Among 10 crystals of space group C2/m, we look for one whose static permittivity equals 48.2 to within 1.0. The static permittivity is calculated with PBEsol in VASP, one candidate after another. The following table summarises the minimum direct gap for all candidates, as obtained in earlier calculations.

```
candidate  minimum direct gap (eV)
NaLiAl2O4                     5.54
Sr2BiSbO6                     2.70
Y2ScInN4                      1.37
Ta2CdO6                       3.75
TiSi3O8                       1.71
Li4BrCl3                      5.50
V2ZnO6                        2.20
TiMoN2O2                      1.58
Hf2In2O7                      2.62
NaN3                          4.33
```

Within crystals of space group C2/m, earlier results show that a lower static permittivity is mostly found together with a larger minimum direct gap, and we let this guide the choice.

We start with V2ZnO6, whose static permittivity comes out as 23.4.

Since the value is too low, the search turns to a smaller minimum direct gap, choosing Y2ScInN4 (1.37 eV). It gives 48.9.

That falls within the tolerance, so the search ends here with this crystal after two runs.